# Selection of crystals that contain calcium by maximum atomic spin moment

Which of 14 crystals that contain calcium has a maximum atomic spin moment of 1.142 μB, within a tolerance of 0.100 μB? To answer this, the maximum atomic spin moment is computed for each candidate in turn with PBE in CP2K 2026.2. The mean nearest-neighbour distances of the candidates are known from previous calculations and are given below.

| candidate | structure | mean nearest-neighbour distance (Å) |
|---|---|---|
| Ca2Mn3O8 | C2/m | 1.96 |
| CaVSeO2 | Amm2 | 2.13 |
| Ba2CaIrO6 | Fm-3m | 2.19 |
| Ca2TiRuO6 | I4/m | 2.06 |
| Ca2VSbO6 | P2_1/c | 2.09 |
| CaNiPI | R3m | 2.65 |
| Ca2Ir2SO5 | Cm | 2.14 |
| BaCaFe2O6 | P4/mmm | 2.08 |
| CaRu2PbO6 | Imm2 | 2.10 |
| Ba2CaOsO6 | Fm-3m | 2.18 |
| CaFe2PbO6 | P4/mmm | 2.07 |
| CaOsTeO2 | P4/mmm | 2.32 |
| CaIrO3 | Cmcm | 2.08 |
| CaZrRuPbO6 | F-43m | 2.17 |

Prior results for crystals that contain calcium suggest that the maximum atomic spin moment is mostly smaller where the mean nearest-neighbour distance is larger, and the search makes use of this relation. Starting with Ca2TiRuO6, the calculated maximum atomic spin moment amounts to 1.425 μB. Since the value exceeds the target, the search turns to a crystal with a larger mean nearest-neighbour distance, namely CaRu2PbO6 (2.10 Å). The result is 1.186 μB. The value lies within the tolerance of the target, and the crystal sought has been identified after two runs.